**Finding the right pressure for a target minimum direct gap in Zn4SiGeSn2O12 (R3)**

At which pressure does the minimum direct gap of Zn4SiGeSn2O12 (R3) come to 1.63 eV, within 0.02 eV? I tried to answer this with PBE calculations in CP2K. Only the following settings could be computed: 0, 2.5, 5 and 10 GPa.

The first calculation, at 0 GPa, comes out at 1.39 eV.

Because I had started at an extreme setting and fallen short, there was only one direction left to go. I moved to 5 GPa and obtained 1.62 eV. With 1.62 eV at 5 GPa, I have reached 1.63 eV within the tolerance, after two runs.